At what biaxial strain in the (001) plane is the mean nearest-neighbour distance of In3As2P (Imm2) equal to 2.562 Å, within 0.001 Å? PET-OMAD-S+D3(BJ) calculations in UPET 0.3.1 give the answer. The available settings are -1.6, -0.8, 0, +0.8 and +1.6 %, and no others can be run.

The search starts at 0 %, with a result of 2.552 Å.

The current value is too low. It is known that stretching a crystal usually moves its atoms apart. This points to +1.6 %, and the run there gives 2.562 Å.

That result is close enough to 2.562 Å. The search stops after two runs.